At which strain along [11-20] under uniaxial stress does TaB2 (P6/mmm) have a minimum optical phonon frequency of 410.5 cm⁻¹, within 2.0 cm⁻¹? To find out, we run PET-MAD-S 1.6 calculations in UPET at several settings. Calculations are available only at 0, +1.2, +2.4 and +3.6 %, so the answer has to be chosen from among these settings.

The search opens with a run at 0 %, which gives 418.9 cm⁻¹. We started at one end of the available settings, and the value there is too high. Only the settings on the opposite side can help, so the next run uses +2.4 % and yields 396.0 cm⁻¹. On a straight line through the last two points, the target lies at about +0.9 %. The closest setting we can use is +1.2 %, and there the result is 409.3 cm⁻¹. This is within the tolerance, so the search ends here after three runs.